# Selecting the biaxial strain in its plane for a given mean nearest-neighbour distance in In2SeS (single layer)

The question considered here is which biaxial strain in its plane brings the mean nearest-neighbour distance of In2SeS (single layer) to 2.6153 Å, to within 0.0007 Å. It is answered by calculations in GPAW with PBE. Runs were possible at 0, +0.5, +1 and +1.5 % only, and the discussion below is confined to these settings.

The search begins at 0 %, where the result is 2.6112 Å.
At +0.5 %, the calculation gives 2.6155 Å. This setting was selected because the preceding value was too low and because stretching a crystal usually moves its atoms apart.
The result agrees with the target of 2.6153 Å to within the tolerance, so no further runs are required.
By interpolation between the results, the setting for exactly 2.6153 Å is estimated at about +0.477 %.